### Search among crystals of space group P3m1 for a target mean nearest-neighbour distance

Which of 12 crystals of space group P3m1 has a mean nearest-neighbour distance of 2.101 Å, within 0.040 Å? To answer this, HSE06 calculations in VASP 6.6.1 were run for one candidate at a time. Each candidate's mean atomic mass was available in advance and is tabulated here.

```
candidate,mean atomic mass (u)
TiTaMoC3,60.13
AlSiCN,20.27
ZnHgSeS,94.25
InAlSb2,96.33
HgCdTe2,142.05
Cd5HgSe2S4,87.40
GaSiCN,30.96
MgSnPbSe3,97.85
InSiCN,42.23
InAlN2,42.45
B2SbAs,54.58
MgHgS2,72.25
```

Earlier data on crystals of space group P3m1 linked a higher mean atomic mass with a larger mean nearest-neighbour distance in most cases. This relation, limited to crystals of space group P3m1, directed the search.

For InAlSb2, the first candidate, the result was 2.714 Å. The result lay above the target. The next candidate, InSiCN, had a lower mean atomic mass (42.23 u) and gave 1.892 Å. Linear estimate of the mean atomic mass at the target: about 55.99 u. Nearest remaining candidate: B2SbAs (54.58 u). Result: 2.119 Å. This crystal met the target, so the search stopped here.